The aim is to find the strain along [001] under uniaxial stress at which the uniaxial stress of CoPt3 (Cu3Au type) reaches 0.76 GPa, to within 0.10 GPa. This is determined from calculations with MEAM in LAMMPS. Results can only be obtained for -1, -0.5, +0.5 and +1 %.

The initial calculation, at -0.5 %, returns -0.71 GPa. At this stage the result is too low. It is known that more stretching needs more tensile stress, so the search moved to +1 %, which gave 1.47 GPa. On a linear estimate from the two latest runs, the target lies near +0.51 %. The nearest setting is +0.5 %, giving 0.73 GPa. That is close enough to the target of 0.76 GPa, and the search stops after three runs.

Each calculation mentioned above appears in the following table, ordered as it was run.

```
strain (%),uniaxial stress (GPa)
-0.5,-0.71
1,1.47
0.5,0.73
```